For MgGeO3 (C2/m), which biaxial strain in the (001) plane gives an in-plane stress of -6.2 GPa, within 0.6 GPa? Each run is a PBEsol calculation in VASP. Runs can be made only at -2, -1, +1 and +2 %. Settings in between cannot be run.

A first calculation at +1 % yields 2.6 GPa. Because more stretching needs more tensile stress and the current value is too high, the next setting to try is -1 %. This yields -2.9 GPa.

By a linear estimate the target lies near -2.2 %. The nearest setting available is -2 %. Result: -5.9 GPa. The tolerance is met. The search stops here.